Tuning the lattice parameter c of HfO2 (P4_2/nmc) by pressure

Question: at which pressure does the lattice parameter c of HfO2 (P4_2/nmc) reach 5.1438 Å, within 0.0040 Å? Answered by calculations with PBEsol in Quantum ESPRESSO. The admissible settings are 0, 2.5, 5 and 7.5 GPa, and no others.

First run, at 5 GPa: 5.0875 Å. Result so far: too low. Known relation: pressure usually shortens the lattice parameters. Next setting accordingly: 0 GPa. Value: 5.1442 Å. The target is 5.1438 Å, and this result is within the tolerance. Total: two runs. Interpolating between the runs gives about 0.04 GPa for exactly 5.1438 Å.